BaSrTi2O6 (P4/mmm): setting the uniaxial stress by means of the strain along [001] under uniaxial stress

The question is at which strain along [001] under uniaxial stress the uniaxial stress of BaSrTi2O6 (P4/mmm) reaches 2.8 GPa, within 0.3 GPa. Calculations with PBEsol in the unnamed code provide the answer. Calculations are available only at -1, -0.5, +0.5 and +1 %, so the search is confined to these settings.

The first calculation, at -0.5 %, gives -1.4 GPa.

It is known that more stretching needs more tensile stress. As the result so far was too low, the search continued with +1 %, yielding 2.7 GPa. That result falls within the tolerance, which brought the search to an end.